Question: which of 11 point defects in crystals that contain sulfur reaches a change in volume per atom of 2.46 %, within 0.20 %? Candidates are taken one by one and calculated with PBE+D3(BJ) in VASP. Here are the distances to the site's neighbours of all candidates, taken from earlier calculations.

<table>
<tr><th>candidate</th><th>crystal structure</th><th>defect</th><th>mean distance to neighbours (Å)</th></tr>
<tr><td>Zr2HfS6</td><td>C2/m</td><td>16.7% Sb</td><td>2.5915</td></tr>
<tr><td>Sb2Te2S</td><td>R3m</td><td>As-doped, cell of 35 atoms</td><td>2.9725</td></tr>
<tr><td>TiSn2Se4S2</td><td>P3m1</td><td>12.5% Nb</td><td>2.4925</td></tr>
<tr><td>ReMoSeS3</td><td>Pm</td><td>16.7% Cl</td><td>2.7261</td></tr>
<tr><td>Sb2TeSeS</td><td>R3m</td><td>Zn-doped, cell of 35 atoms</td><td>2.3134</td></tr>
<tr><td>Mo2TeSe2S</td><td>P3m1</td><td>Br-doped, +1.5% biaxial strain in the (0001) plane, cell of 24 atoms</td><td>2.6210</td></tr>
<tr><td>W2Mo2Se7S</td><td>P3m1</td><td>Bi-doped, cell of 36 atoms</td><td>2.8037</td></tr>
<tr><td>Sn2SeS3</td><td>P3m1</td><td>Ge-doped, cell of 24 atoms</td><td>2.5306</td></tr>
<tr><td>TaWS4</td><td>P-6m2</td><td>V-doped, +1% biaxial strain in the (0001) plane, cell of 24 atoms</td><td>2.3971</td></tr>
<tr><td>Sn3Se2S4</td><td>P-3m1</td><td>12.5% I</td><td>3.0349</td></tr>
<tr><td>MgAl2Se2S2</td><td>R-3m</td><td>Cl-doped, −2.4% biaxial strain in the (0001) plane, cell of 28 atoms</td><td>2.6305</td></tr>
</table>

To choose among the candidates, we use what earlier results show for point defects in crystals that contain sulfur: a larger distance to the site's neighbours mostly comes with a larger change in volume per atom.

First calculated: TiSn2Se4S2 with 12.5% Nb, giving −0.52 %. The result is too low. We move to a crystal with a larger distance to the site's neighbours, Bi-doped W2Mo2Se7S (2.8037 Å), which gives 3.40 %. A straight line through the last two results puts the target at a distance to the site's neighbours of about 2.7291 Å. Of the crystals left, ReMoSeS3 with 16.7% Cl comes nearest, at 2.7261 Å, and gives 2.49 %. This crystal is the one that was looked for, so the search stops here.